**Search among crystals of space group C222 for a given density**

Which of 17 crystals of space group C222 has a density of 6.042 g/cm³, within 0.200 g/cm³? Runs with SevenNet-0 in SevenNet test one candidate at a time.

The mean atomic mass is already known for each candidate:

| candidate | mean atomic mass (u) |
|---|---|
| Ba2Si3Ge | 71.92 |
| AlIn3Au2Sb6 | 124.66 |
| Si11Sn | 35.64 |
| Ti3NbO8 | 30.37 |
| HfV3Si4Ge4 | 61.18 |
| Si2GeO6 | 24.98 |
| MgZn2O3 | 33.84 |
| Ta2WSi6 | 79.36 |
| ZrTi2O6 | 31.44 |
| Ga2In4As4PN | 78.62 |
| HfTiV2O8 | 38.02 |
| Sn2CO6 | 38.38 |
| WMo2Si6 | 60.47 |
| HfNb3O8 | 48.77 |
| AlGa2In3Sb6 | 103.45 |
| TiSi2O6 | 22.23 |
| Na4AuPd3Pb4 | 119.75 |

For crystals of space group C222, earlier results link mean atomic mass and density. A higher mean atomic mass mostly comes with a higher density. The choice below follows this.

Start with MgZn2O3. The run gives 4.536 g/cm³.

Too low. So the next candidate has a higher mean atomic mass. This is HfV3Si4Ge4, at 61.18 u. Result: 6.951 g/cm³.

A straight line through the last two results puts the target at a mean atomic mass of about 50.89 u. Of the candidates left, HfNb3O8 comes nearest with 48.77 u, and it gives 5.977 g/cm³.

This is the crystal we were looking for. No further candidate is needed.